Using the unnamed code with PBEsol, the search determines the thickness of a hydrogen-capped film with (311) faces at which the ionisation energy of Si (diamond) equals 4.956 eV, within a tolerance of 0.020 eV. No runs can be made between the listed settings, which are 6.6, 9.8, 13.1 and 16.4 Å.

A first calculation at 13.1 Å yields 4.818 eV.

Because the result is too low and one run cannot tell which way to go, 16.4 Å is tried as a second setting, giving 4.747 eV.

The previous step went in the wrong direction, so the workflow turns to 9.8 Å, on the opposite side, where it obtains 4.953 eV.

This result lies within the tolerance around the target of 4.956 eV, so the search stops here after three runs.